Which of 12 films with (11-20) faces has an ionisation energy of 5.285 eV, within 0.030 eV? We calculate the ionisation energy for one candidate at a time. Each run uses PBEsol+D3 in GPAW 26.7.0. Before these calculations, all structures were relaxed with PBEsol.

The table below lists the band gap of each candidate from earlier calculations.

```
candidate,crystal structure,film,band gap (eV)
Ga3AsP2(11-20),P3m1,7.8 Å,1.1
Ga2InP3(11-20),P3m1,5.9 Å,0.4
AlGaPN(11-20),P3m1,7.0 Å,1.1
Zn2Cd2TeS3(11-20),P3m1,10.1 Å,1.2
Cd2HgTe2Se(11-20),P3m1,9.0 Å,1.1
Ga3SbAsP(11-20),P3m1,6.1 Å,0.2
Bi2TeSe(11-20),R-3m,4.7 Å,0.2
Cd2PI(11-20),P3m1,8.7 Å,1.3
In2SbAs(11-20),R3m,6.7 Å,0.2
Al2InAsP2(11-20),P3m1,10.0 Å,0.9
SnGeSiC(11-20),P3m1,7.4 Å,0.3
AlGaInAs3(11-20),P3m1,8.2 Å,1.0
```

Among films with (11-20) faces, a larger band gap mostly goes with a higher ionisation energy. This is known from earlier results. It guides the choice of candidates. The first calculation is for AlGaInAs3(11-20). It gives 5.126 eV. The last result is too low. We therefore try Zn2Cd2TeS3(11-20), whose band gap of 1.2 eV is larger. This gives 5.190 eV. The result is below the target. The next candidate should have a larger band gap. We take Cd2PI(11-20), whose band gap is 1.3 eV. It gives 5.294 eV. The value agrees with 5.285 eV within the tolerance. So this crystal is the one we wanted.